Problem: which of 11 crystals that contain arsenic has a minimum direct gap of 1.697 eV within 0.060 eV? The minimum direct gap is calculated one candidate at a time with PBE+D3 in SIESTA 5.4.2.

The following table gives the known mean atomic mass of all candidates.

| candidate | mean atomic mass (u) |
|---|---|
| Al2InAsP2 (I-4m2) | 50.94 |
| Al4SbAsP2 (P-42m) | 45.82 |
| CaCd2As2 (P-3m1) | 82.95 |
| AlGa5As6 (Cm) | 68.76 |
| Al2GaAsP2 (I-4m2) | 43.43 |
| Al5SbAs4 (Cm) | 55.64 |
| Al3InAs2P2 (R3m) | 50.94 |
| Al2AsP (R3m) | 39.96 |
| AlGa4SbAs4 (I-4m2) | 72.73 |
| Ga5As3P2 (R3m) | 63.53 |
| Ga5AsP4 (I-4) | 54.74 |

Rule from earlier results, limited to crystals that contain arsenic: a higher mean atomic mass mostly goes with a smaller minimum direct gap. This rule guides the choice.

CaCd2As2 is calculated first. Its minimum direct gap is 0.396 eV. The result falls short of the target. The next candidate has a lower mean atomic mass: Al5SbAs4 (55.64 u), giving 1.366 eV. A straight line through the last two results puts the target at a mean atomic mass of about 46.32 u. Of the crystals left, Al4SbAsP2 comes nearest, with 45.82 u, and gives 0.581 eV. The result for Al4SbAsP2 runs counter to the expected trend and moves away from the target, which shows that more than the mean atomic mass is involved. Further candidates are calculated. Since the value lies below the target, Al2AsP is chosen for its lower mean atomic mass of 39.96 u. It yields 2.217 eV. A linear estimate gives about 41.82 u for the mean atomic mass required. Among the candidates not yet calculated, Al2GaAsP2 is closest at 43.43 u. Its result is 1.724 eV. With this result the crystal matches the target of 1.697 eV within the tolerance, and the search stops.